Target mean nearest-neighbour distance for CoBiS3 (P4mm): search over strain along [001] under uniaxial stress

The strain along [001] under uniaxial stress is sought at which CoBiS3 (P4mm) has a mean nearest-neighbour distance of 2.310 Å, to within 0.001 Å. The mean nearest-neighbour distance is calculated with PBEsol using Quantum ESPRESSO 7.5. Calculations are available only at the following settings: -2, -1, 0, +1 and +2 %.

The first run, at +2 %, gives 2.312 Å. It is known that stretching a crystal usually moves its atoms apart. As the value was too high, the search moved to 0 %, and the result was 2.303 Å. Between 0 % and +2 %, where the target lies, the next run is made at +1 %. It gives 2.307 Å. The search ends without a match. The settings +1 % and +2 % are adjacent, and their results bracket the target of 2.310 Å, yet both fall outside the tolerance. The closest result, 2.312 Å, belongs to +2 %. A straight line between the two results meets the target at approximately +1.6 %.